Which of the crystals that contain tantalum has the wanted band gap

There are 8 crystals that contain tantalum to choose from. We look for one with a band gap of 5.508 eV, within 0.090 eV, calculating one candidate at a time with G0W0@PBE in VASP. The crystal structures had been relaxed beforehand with a different method, PBEsol.

The candidates and their known mean atomic masses appear in the table.

\begin{tabular}{lr}
\hline
candidate & mean atomic mass (u) \\
\hline
Ba2ScTaO6 (P4/mmm) & 60 \\
ScTaO4 (I-4m2) & 48 \\
Li2TaPO6 (R3) & 32 \\
LiTaTe2 (P6\_3/mmc) & 111 \\
K2TaNbO6 (Pmm2) & 45 \\
NaLiTaNbO6 (R3) & 40 \\
TaAlPb2O6 (P4/mmm) & 72 \\
TaNbO5 (Cm) & 51 \\
\hline
\end{tabular}

Among crystals that contain tantalum, a higher mean atomic mass has in earlier results mostly gone together with a smaller band gap. The search draws on this tendency. For K2TaNbO6, the first candidate, the calculation yields 3.111 eV. This is too low, so a crystal with a lower mean atomic mass comes next. It is Li2TaPO6, with a mean atomic mass of 32 u, and it gives 5.521 eV. The result falls within the tolerance around the target. This crystal is therefore the one looked for, found after two runs.